Adjustment of the in-plane stress of Al2Pt (antifluorite) by variation of the biaxial strain in the (001) plane

This page records a search for the biaxial strain in the (001) plane that gives Al2Pt (antifluorite) an in-plane stress of -3.192 GPa, within 0.300 GPa. All runs were made with PBEsol in CP2K. The runs are restricted to -2, -1, +1 and +2 %.

The search is started at +1 %, where 1.636 GPa results.

Because more stretching needs more tensile stress, a value that is too high indicates on which side the next setting should lie. The setting -1 % was taken and yielded -1.631 GPa.

A straight line through the last two runs reaches the target at about -2.0 %. The nearest available setting, -2 %, gives -3.107 GPa.

With this, the target of -3.192 GPa is met within the tolerance, and the search is ended.